The goal is to find the biaxial strain in the (0001) plane at which the electronic permittivity of MgZnO2 (R3m) comes to 3.858, give or take 0.004. The tool for this is PBEsol, run in VASP. Runs were possible at a fixed set of values, namely -1.6, -0.8, 0, +0.8 and +1.6 %.

We start at 0 %. The result is 3.867. So far the value is too high. To learn which way to move, we also run at +0.8 %. That gives 3.894. The value got worse, not better. We turn around and run at -0.8 %. It gives 3.845. The two neighbouring settings -0.8 % and 0 % enclose the target of 3.858. Yet neither result lands within the tolerance. There is no setting in between to try. The best available is 0 %, at 3.867. A linear estimate places the target near -0.33 %.

All of the calculations described so far appear below. They are listed in the order they were run.

```
strain (%)  electronic relative permittivity
0                                      3.867
0.8                                    3.894
-0.8                                   3.845
```